## Which of the crystals of space group Pc has the required band gap

Target: a band gap of 2.6 eV, within 0.1 eV, among 13 crystals of space group Pc. Candidates were calculated one by one with HSE06@PBE in GPAW. The crystal structures had been relaxed beforehand with PBE.

The mean atomic mass is already known for each candidate:

| candidate | mean atomic mass (u) |
|---|---|
| MgZnCd2Se4 | 79 |
| TaBiP4O10 | 42 |
| TaSbP4O10 | 37 |
| AlGaIn2P4 | 56 |
| WSnO5 | 55 |
| HfCd2SiN4 | 61 |
| MgZnSi2N4 | 25 |
| Zn2SiGeN4 | 36 |
| Cd2SiGeN4 | 48 |
| WPbO5 | 67 |
| ZrHfSe4 | 98 |
| TaAlO4 | 45 |
| ZrSnO4 | 46 |

Earlier results for crystals of space group Pc suggest that the band gap is mostly smaller where the mean atomic mass is higher, and the search uses this as a guide. First up is Zn2SiGeN4: its band gap comes out at 3.9 eV. That is too high, so next is a crystal with a higher mean atomic mass: AlGaIn2P4, at 56 u. It gives 1.8 eV. From the last two runs, a linear estimate points to a mean atomic mass of about 48 u. Cd2SiGeN4, with 48 u, is closest among the rest and yields 2.3 eV. Linearly, the target should lie at a mean atomic mass of about 43 u. The nearest remaining crystal is TaBiP4O10 (42 u), which gives 2.6 eV. This is the crystal sought, so the search ends here.